Finding the biaxial strain in the (0001) plane that gives Ca2AuBrO2 (R-3m) the wanted volume per atom

At which biaxial strain in the (0001) plane does the volume per atom of Ca2AuBrO2 (R-3m) reach 19.4 Å³, within 0.1 Å³? I answer this question with AM05 calculations in Quantum ESPRESSO. The settings at which I am able to carry out runs are -4.5, -3, -1.5 and 0 %.

A run at 0 % comes first, and it yields 19.7 Å³.

My result is too high at this point. Since stretching a crystal usually gives it more volume, the next setting should be −1.5 %. It gives 19.3 Å³.

The result is close enough to the target, so I end the search after two runs.